I looked for the strain along [0001] under uniaxial stress that brings the density of LaI (NiAs type) to 7.101 g/cm³, within 0.005 g/cm³, using PBEsol in the unnamed plane-wave code. The calculations can only be done at -2.4, -1.2, 0, +1.2 and +2.4 %. Any answer has to come from that set.

The first setting tried is 0 %, which gives 7.052 g/cm³.

The current value is too low, and stretching a crystal usually lowers its density. That makes -2.4 % the sensible next step. It gave 7.103 g/cm³.

Good enough, as it's inside the tolerance, and the search ends there.